## The maximum zone-centre phonon frequency without LO shift of crystals that contain sulfur and a search for a set value

Among 10 crystals that contain sulfur, we look for one with a maximum zone-centre phonon frequency without LO shift of 218.6 cm⁻¹, to within 8.0 cm⁻¹. Candidates are calculated one after another with PBEsol in VASP. The following table gives the known mean atomic mass for every candidate.

| candidate | mean atomic mass (u) |
|---|---|
| MgZnCdS3 (P3m1) | 49.71 |
| Cu2SeS (P-6m2) | 59.53 |
| Mg4CdSe2S3 (R3m) | 46.38 |
| SrZrSO2 (P4/mmm) | 48.58 |
| AlInS2 (C2/c) | 51.48 |
| Zn4TeSeS2 (P3m1) | 66.53 |
| MgS2 (Pa-3) | 29.48 |
| LiCSN (P6_3mc) | 16.25 |
| ZnS (P6_3mc) | 48.72 |
| Cd2HgTeS2 (P3m1) | 102.86 |

Earlier results for crystals that contain sulfur show that those with a higher mean atomic mass mostly have a lower maximum zone-centre phonon frequency without LO shift. This guides the choice of the next candidate. The first candidate is MgS2, with a maximum zone-centre phonon frequency without LO shift of 489.7 cm⁻¹. Above the target: the next choice is SrZrSO2, with a higher mean atomic mass of 48.58 u, giving 454.1 cm⁻¹. Too high, so we move to a higher mean atomic mass. For Cu2SeS, with 59.53 u, the result is 222.2 cm⁻¹. This is the crystal sought. It was found after three runs.